We have 15 crystals of space group Cm and want one with a maximum zone-centre phonon frequency without LO shift of 505.9 cm⁻¹, allowing 20.0 cm⁻¹. Calculations with PET-MAD-S 1.6 in UPET 0.3.1 are made for one candidate at a time.

For each candidate, the table lists the mean nearest-neighbour distance from earlier calculations.

| candidate | mean nearest-neighbour distance (Å) |
|---|---|
| Ga2SnPbAs2P2 | 2.5448 |
| Si5GePb2 | 2.4712 |
| Al3In4BN8 | 1.8801 |
| Sc2Al3BN6 | 1.8186 |
| W3Mo5N8 | 2.1638 |
| SiSnC | 2.0340 |
| Zr3HfC2N2 | 2.3012 |
| Al2SbAs2P | 2.4167 |
| Ta3VO10 | 1.8438 |
| Si11Ge | 2.3581 |
| Si4SnC5 | 1.9074 |
| Ge3Sn5C2 | 2.3163 |
| Al2Ga5InAs8 | 2.4639 |
| AlGa4Sb4N | 2.3853 |
| Ga4In2Sb3N3 | 2.1722 |

We let earlier results for crystals of space group Cm guide the choice. In those, a larger mean nearest-neighbour distance mostly came with a lower maximum zone-centre phonon frequency without LO shift. The first candidate is Ga2SnPbAs2P2, and its maximum zone-centre phonon frequency without LO shift comes out as 299.0 cm⁻¹. Since we are below the target, we choose a crystal with a smaller mean nearest-neighbour distance. Ge3Sn5C2, at 2.3163 Å, gives 566.9 cm⁻¹. A straight line through the last two results puts the target at a mean nearest-neighbour distance of about 2.3683 Å. Among the crystals left, Si11Ge comes nearest, with 2.3581 Å, and it gives 506.1 cm⁻¹. That is close enough to the target of 505.9 cm⁻¹, so this crystal is our answer.